RuS2 (Pa-3): the pressure required for a given density

What pressure brings the density of RuS2 (Pa-3) to 6.33 g/cm³, within 0.01 g/cm³? This was settled by calculations with r2SCAN, using the unnamed code. Only 0, 3, 6 and 9 GPa are available as settings for these runs.

A value of 6.14 g/cm³ was obtained from the first run, at 0 GPa. It is known that pressure raises the density. With the current value too low, the search was therefore moved to 3 GPa, where 6.24 g/cm³ was found. A linear estimate from the last two runs puts the target at about 5.7 GPa, so the nearest setting available, 6 GPa, was used next. It gave 6.33 g/cm³. The tolerance is met by this value, so the search was concluded.